**Which pressure gives HfV2SiC4 (P3m1) the wanted density of states near the Fermi level**

The task was to set the pressure so that HfV2SiC4 (P3m1) had a density of states near the Fermi level of 0.629 states/eV per atom, within 0.006 states/eV per atom. Calculations with PBEsol in GPAW answered it. The answer had to come from runs at 0, 4, 8 and 16 GPa. Those were the only settings allowed.

The first run was at 4 GPa. It gave 0.587 states/eV per atom. This was too low. With one run only, the direction was unknown. A run at 0 GPa gave 0.631 states/eV per atom. This was within the tolerance. The search stopped.